The question was at which biaxial strain in the (001) plane the mean nearest-neighbour distance of InBP2 (P-4m2) reaches 2.1671 Å, within 0.0009 Å. It was answered by calculations with SevenNet-0 in SevenNet 0.13.0. Runs can only be carried out at the following settings: 0, +1, +2 and +3 %.

A value of 2.1559 Å was obtained from the first run, at 0 %. It is known that stretching a crystal usually moves its atoms apart. With the current value too low, the search was therefore moved to +2 %, where 2.1676 Å was found. The target of 2.1671 Å is met within the tolerance, so no further runs were needed. Exactly 2.1671 Å would be obtained at about +1.91 %, as estimated by interpolation between the runs.